# Finding the biaxial strain in the (001) plane that gives TiRh2W (P4/mmm) the wanted volume per atom

Question: which biaxial strain in the (001) plane brings the volume per atom of TiRh2W (P4/mmm) to 14.55 Å³, within 0.02 Å³? We use PBEsol calculations in VASP to find out. Pick the setting from this list: -0.8, 0, +0.8 and +1.6 %. Other values cannot be run.

The first run is at 0 %. It gives 14.43 Å³. With +0.8 % we get 14.55 Å³. We chose this setting because the last value was too low and stretching a crystal usually gives it more volume. That meets the target of 14.55 Å³. No more runs are needed.